Matching a required ionisation energy among films that contain silicon

The task is to find, among 10 films that contain silicon, one with an ionisation energy of 6.1 eV within 0.1 eV. Candidates are calculated one by one with PBEsol in CP2K 2026.2. Structural relaxation preceded these calculations and used PBE. From earlier calculations, the candidates have the following values of band gap:

```
candidate        crystal structure                   film  band gap (eV)
Si2SO3(0001)                     –  7 Å, S at the surface          2.702
SnSiO4(010)                   Cmmm                  9.8 Å          1.223
Si5PbC6(10-10)                P31m                 14.4 Å          1.606
Si4GeC3(010)                    Cm                  8.1 Å          0.535
Si2Ge3Sn(11-20)               P3m1        6.1 Å, H-capped          1.341
SiGeO4(010)                     Cc                  8.9 Å          1.260
HfTi2Si3C6(010)                 Cm                 14.5 Å          0.482
MgSiO3(11-20)                  R3c                  7.3 Å          3.346
Si4GeSn(100)                  Imm2        6.0 Å, H-capped          1.048
SiO2(100)                 I4_1/amd                  5.3 Å          3.990
```

Among films that contain silicon, a larger band gap has mostly gone with a higher ionisation energy in earlier results, and the search uses this as a guide.

First comes Si2SO3(0001). Its ionisation energy is 7.1 eV. The result is too high. A crystal with a smaller band gap follows, Si2Ge3Sn(11-20) at 1.341 eV, and gives 4.4 eV. Too low, so the search moves to a larger band gap. The choice is Si5PbC6(10-10), with 1.606 eV, which gives 6.1 eV. This crystal meets the target of 6.1 eV within the tolerance and is the one that was looked for.